A series of PBEsol calculations with VASP was used to identify the biaxial strain in the (001) plane at which the volume per atom of VW3 (Cmmm) comes to 15.15 Å³, within 0.02 Å³. Calculations are available only at the following settings: -1, -0.5, 0, +0.5 and +1 %.

We began at −0.5 %, which yields 14.98 Å³. Because stretching a crystal usually gives it more volume, a value that is too low indicates on which side the target lies. The next run was therefore made at 0 % and yielded 15.06 Å³.

Drawing a straight line through the two most recent runs gives an estimate of about +0.56 %. The nearest setting available is +0.5 %, which yields 15.14 Å³. The result is within the tolerance, so no further runs were required.